**Screening crystals of four elements for Young's modulus**

We seek, among 9 crystals of four elements, a crystal whose Young's modulus is 74.24 GPa to within 5.00 GPa. Each candidate is calculated in turn using PET-OMAD-S in UPET.

The volume per atom of each candidate is known from earlier calculations and is listed below.

```
candidate   structure  volume per atom (Å³)
CdPb3Se3S         R3m                  26.1
ZrPtSn2Se8       C2/m                  24.9
Ti2VPd3Ge3       Amm2                  14.9
ZrTi2W3N6        P3m1                  10.1
AlInBAs3         Imm2                  21.1
ZnCd3HgSe5         Cc                  27.0
Al3GaAg4S8         C2                  20.7
Zn2Sn2Sb3P         C2                  28.5
Cu4Ag2AuSn       P3m1                  15.3
```

Earlier results for crystals of four elements show that those with a larger volume per atom mostly have a lower Young's modulus. This guides the choice of the next candidate.

Start with Ti2VPd3Ge3. The result is 167.41 GPa.

This result is too high. A crystal with a larger volume per atom is tried next. That is Al3GaAg4S8, with a volume per atom of 20.7 Å³. It gives 52.95 GPa.

The result is below target, so a smaller volume per atom is called for. Cu4Ag2AuSn has 15.3 Å³ and comes out at 77.00 GPa.

This crystal is the one sought, and the search ends.